To find which of 9 crystals of four elements reaches a Young's modulus of 29 GPa within 4 GPa, the candidates are calculated one by one with PBE in the unnamed plane-wave code.

Listed in the following table is the volume per atom of each candidate, as obtained in earlier calculations.

| candidate | structure | volume per atom (Å³) |
|---|---|---|
| Al4SbAsP2 | R3m | 23.641 |
| Ca4Mg3Ge4Pb | P-43m | 27.259 |
| AlIn2AsP2 | P3m1 | 25.416 |
| Lu2Sc6CN | Fm-3m | 20.172 |
| Cs4TiGeCl12 | R-3m | 33.068 |
| Hf2AlCuO6 | R3 | 11.284 |
| Ca2CrWO8 | I-4m2 | 14.837 |
| Y4NiPt3Sb4 | P-43m | 23.537 |
| K2NaAlP2 | Ibam | 25.765 |

The choice of the next candidate draws on earlier results for crystals of four elements: there, a larger volume per atom mostly accompanies a lower Young's modulus.

1. With Cs4TiGeCl12 as the first candidate, the result is 11 GPa.
2. Too low a result points to a smaller volume per atom, and Ca4Mg3Ge4Pb, at 27.259 Å³, is calculated next, yielding 31 GPa.

The tolerance is satisfied, which identifies this crystal as the one the search was looking for.